This section searches 10 crystals of space group P4 for a lattice parameter a of 6.173 Å, within 0.050 Å. Each candidate is calculated in turn with PBEsol in the unnamed code. The table below lists the known mean atomic mass of each candidate.

| candidate | mean atomic mass (u) |
|---|---|
| W3MoO12 | 52 |
| MoSe3O12 | 33 |
| CrWMoTeSe12 | 88 |
| W3MoSe12 | 100 |
| W3MoS12 | 65 |
| CrWMoTeS12 | 53 |
| WMo3O12 | 41 |
| WMo2TeO12 | 43 |
| Cr2WTeO12 | 38 |
| CrWMoTeO12 | 41 |

Among crystals of space group P4, a higher mean atomic mass mostly goes with a larger lattice parameter a. The search uses this to pick candidates.

The first candidate is W3MoO12. Its lattice parameter a comes out as 5.224 Å. The target is higher than this. A higher mean atomic mass is needed. W3MoSe12, with 100 u, yields 6.163 Å. The tolerance is met. The search ends after two runs.